# Biaxial strain in the (001) plane required for a target volume per atom in SiSn3C4 (P-43m)

This search looks for the biaxial strain in the (001) plane that gives SiSn3C4 (P-43m) a volume per atom of 14.953 Å³, with a tolerance of 0.020 Å³. All runs use PBE in GPAW 26.7.0. Runs are available only at -0.75, 0, +0.75 and +1.5 %.

At 0 %, the first result is 14.694 Å³. So far the value was too low. The next setting, +0.75 %, lies on the side indicated by the fact that stretching a crystal usually gives it more volume. Its result was 14.820 Å³.

A linear estimate points to roughly +1.54 %, so the next run is at the nearest setting, +1.5 %. It gives 14.943 Å³. This lies within the tolerance of the target, so the search ends.